# Matching a set band gap within crystals of space group Fm-3m

This entry identifies which of 10 crystals of space group Fm-3m has a band gap of 2.468 eV, within 0.100 eV. It calculates the band gap for one candidate at a time with mBJ in VASP. A separate method, r2SCAN, supplies the relaxed crystal structures used here.

Each candidate comes with a known mean atomic mass, given below.

```json
[
  {"candidate": "Sr2LiReO6", "mean atomic mass (u)": 46.4},
  {"candidate": "Cs3Bi", "mean atomic mass (u)": 151.9},
  {"candidate": "CsIn2MoF6", "mean atomic mass (u)": 57.2},
  {"candidate": "Cs3As", "mean atomic mass (u)": 118.4},
  {"candidate": "BaZr2PbO6", "mean atomic mass (u)": 62.3},
  {"candidate": "Cs2TeCl6", "mean atomic mass (u)": 67.3},
  {"candidate": "Sr2ZrHfO6", "mean atomic mass (u)": 54.1},
  {"candidate": "BaCaZr2O6", "mean atomic mass (u)": 45.6},
  {"candidate": "Sr2VInO6", "mean atomic mass (u)": 43.7},
  {"candidate": "Tl2AgBiCl6", "mean atomic mass (u)": 93.8}
]
```

In earlier results for crystals of space group Fm-3m, the band gap is mostly smaller when the mean atomic mass is higher. The candidates are chosen with this in mind. A calculation for Cs2TeCl6, the first candidate, gives a band gap of 3.234 eV. Too high. A candidate with a higher mean atomic mass follows, namely Tl2AgBiCl6 at 93.8 u, and yields 2.536 eV. The search ends here, after two runs, with this crystal as the answer.